The aim is to find the biaxial strain in the (0001) plane at which Hf2CN (R-3m) has a density of 13.40 g/cm³, within 0.02 g/cm³. The runs use PBEsol in VASP 6.6.1. Runs can be made at -1, -0.5, 0, +0.5 and +1 % only.

The first run, at -1 %, gives 13.68 g/cm³. So far the value was too high. The search moved to -0.5 % because stretching a crystal usually lowers its density. This run gave 13.58 g/cm³. A straight line through the last two runs reaches the target at about +0.40 %. The nearest available setting is +0.5 %. It gives 13.39 g/cm³. The value is within the tolerance of the target, so the search stopped.